Starting from 9 crystals of space group Pca2_1, candidates were calculated one by one with r2SCAN in GPAW to find one with a band gap of 0.824 eV, within 0.200 eV. For each candidate, the formation energy from earlier calculations is given here.

| candidate | formation energy (eV/atom) |
|---|---|
| PdPtS4 | -0.20 |
| PdPtTe4 | -0.29 |
| BeSiN2 | -1.24 |
| WMoC | -0.12 |
| ZrO2 | -3.75 |
| PdPtSe4 | -0.23 |
| ZrS2 | -1.74 |
| ZrSe2 | -1.44 |
| HfO2 | -3.78 |

Candidates were chosen using a trend seen in earlier results for crystals of space group Pca2_1, where a higher formation energy mostly came with a smaller band gap. The search began with ZrO2, whose band gap came out as 4.394 eV. This was too high, so a crystal with a higher formation energy came next: ZrSe2, with a formation energy of -1.44 eV/atom. It gave 0.928 eV. With this, the crystal matching 0.824 eV had been found, after two runs.